# Screening crystals that contain magnesium by band gap

The task is to find which of 11 crystals that contain magnesium has a band gap of 2.695 eV, within 0.100 eV. We calculate the band gap for one candidate at a time with WC in FLEUR. Before running these calculations, we relaxed all structures with PBEsol.

For every candidate, the mean atomic mass is known beforehand and listed here.

| candidate | mean atomic mass (u) |
|---|---|
| LiMg2Pt (Heusler) | 63 |
| MgCdSn2O6 (R3) | 47 |
| MgSc4CdO8 (F-43m) | 32 |
| LaMgScO4 (I4mm) | 39 |
| Mg2SeS (R-3m) | 40 |
| LiMg2Au (Heusler) | 63 |
| SrMgF4 (P4/mmm) | 31 |
| Mg4Ag3Au (Im-3m) | 77 |
| Li2MgPb (Heusler) | 61 |
| MgH2 (Imma) | 9 |
| MgGa2AgGe2 (P3m1) | 69 |

Among crystals that contain magnesium, a higher mean atomic mass mostly goes with a smaller band gap, according to earlier results. That helps us decide which candidate to try.

We start with MgH2, which gives 3.099 eV.

Too high. We pick SrMgF4, whose mean atomic mass is higher at 31 u, and obtain 5.814 eV.

The result for SrMgF4 breaks the rule of thumb, a reminder that the mean atomic mass is not the only factor. The search continues. Since the result is too high, the next candidate should have a higher mean atomic mass. We take LiMg2Pt (63 u) and get 0.000 eV.

A straight line through the last two results puts the target at a mean atomic mass of about 48 u. Among the remaining candidates, MgCdSn2O6 comes nearest (47 u), and it gives 1.706 eV.

From a straight line through the last two results, the target should sit at a mean atomic mass of about 38 u. LaMgScO4, with 39 u, is the nearest remaining candidate and gives 2.740 eV.

This crystal meets the target of 2.695 eV within the tolerance, so we stop after five runs.